The target is a formation energy of -2.72 eV/atom, with a tolerance of 0.09 eV/atom. We compute candidates from 14 crystals that contain bismuth one after the other, using SevenNet-l3i5 in SevenNet 0.13.0. Earlier calculations give the volume per atom for every candidate, as the following table shows.

```
candidate   structure  volume per atom (Å³)
ZrPbBi2O6       I-42m                  16.3
MgBiSbO6       P4_2nm                  12.5
InPd6BBi          P-6                  16.1
TaPb2BiO6        I4/m                  15.4
Cs2Pb3Bi         R-3m                  39.8
MgSnBi2           R3m                  39.8
AlBiO3            R3c                  11.3
Cs2TlBiF6       Fm-3m                  24.7
AgBiTeO        P4/nmm                  21.8
LaSc2BiO6      P4/mmm                  13.7
In2BiSe4       P4/nnc                  32.4
GeBi2Te2S2       Imm2                  33.7
CoPdBiAs         Pmm2                  18.4
YScBi2O6         P3m1                  14.2
```

Earlier results for crystals that contain bismuth show that those with a larger volume per atom mostly have a higher formation energy. This guides the choice of the next candidate.

Candidate one is Cs2Pb3Bi, which yields -0.22 eV/atom.

This is too high, so we take a crystal with a smaller volume per atom next: LaSc2BiO6, whose volume per atom is 13.7 Å³. It gives -2.69 eV/atom.

This crystal is the one the search looks for, and the search ends after two runs.